A search among crystals that contain aluminium for a given density of states near the Fermi level

We searched among 11 crystals that contain aluminium for one with a density of states near the Fermi level of 0.25 states/eV per atom, within 0.01 states/eV per atom, calculating the density of states near the Fermi level with HSEsol in the unnamed plane-wave code for one candidate at a time. The geometries underlying these results were relaxed with r2SCAN in a preceding step. The known values of the mean atomic mass for the candidates are collected in the following table.

```
candidate,structure,mean atomic mass (u)
Al4CuIr5,P4/mmm,113.3
Sc6Al2O,Fm-3m,37.7
Al5Co4Ru,P4/mmm,47.2
ZrTaAlC,P-6m2,77.8
TaAlMoC,P-6m2,79.0
Hf2AlN,P6_3/mmc,99.5
Al4CuRh5,P4/mmm,68.6
TiTaAlC,P-6m2,67.0
HfTaAlC,P-6m2,99.6
TiAl2Co,P4/mmm,40.2
TiAl2NiCu4,Pmmm,51.8
```

Since earlier results for crystals that contain aluminium show that a lower density of states near the Fermi level is mostly found where the mean atomic mass is higher, the search was directed accordingly.

The first candidate, TiAl2NiCu4, gives a density of states near the Fermi level of 0.40 states/eV per atom.

As the value lies above the target, the search continued with Al4CuRh5, which has a higher mean atomic mass of 68.6 u and gives 0.19 states/eV per atom.

A straight line through the last two results puts the target at a mean atomic mass of about 63.8 u. Of the candidates left, TiTaAlC comes nearest, with 67.0 u. It gives 0.26 states/eV per atom.

This crystal is therefore the one sought, and the search ended after three runs.